At what thickness of a film with (110) faces does the electron affinity of InN (zinc blende) reach 4.38 eV, to within 0.02 eV? This question is addressed here by calculations with TPSS in VASP. The geometries were not optimised in this step, having previously been relaxed with r2SCAN. The set of settings at which calculations were possible is limited to 5.4, 8.9, 12.5 and 16.1 Å.

The starting point is 8.9 Å, for which the calculation returns 4.61 eV. The value lies above the target. To establish the direction in which to proceed, a second run is made at 5.4 Å, with the result 4.39 eV. The target is thus reached within the tolerance, and the search ends here.